Finding the biaxial strain in the (110) plane that gives KI (rock salt) a chosen maximum zone-centre phonon frequency without LO shift

Which biaxial strain in the (110) plane gives KI (rock salt) a maximum zone-centre phonon frequency without LO shift of 111.1 cm⁻¹? We accept any result within 1.0 cm⁻¹. To find out, we run PBEsol calculations in VASP. Only the following settings can be chosen for a run: -2.25, -1.5, -0.75 and 0 %.

At 0 %, the first calculation yields 99.2 cm⁻¹. A result that is too low at the outermost setting leaves only one direction open. The subsequent run therefore used -0.75 %, for which the value was 105.2 cm⁻¹. From the last two runs, a linear estimate gives about -1.49 %. The nearest available setting is -1.5 %. It yields 111.7 cm⁻¹. This result is within the tolerance. No more runs are needed.